For Cs2O (R-3m), the question is which thickness of a film with (11-20) faces yields a minimum direct gap of 1.17 eV, within 0.01 eV. The answer is sought through r2SCAN calculations performed with VASP. Only the settings 6.2, 10.3, 14.4 and 18.6 Å are accessible to the calculations.

The run at 10.3 Å returns 1.15 eV. The first value lies below the target. To determine which way to proceed, a second calculation is made at 6.2 Å, giving 1.10 eV.

The value moved further from the target, so the other side is tried: at 14.4 Å, the value is 1.17 eV. This meets the target within the tolerance. The search concludes after three runs.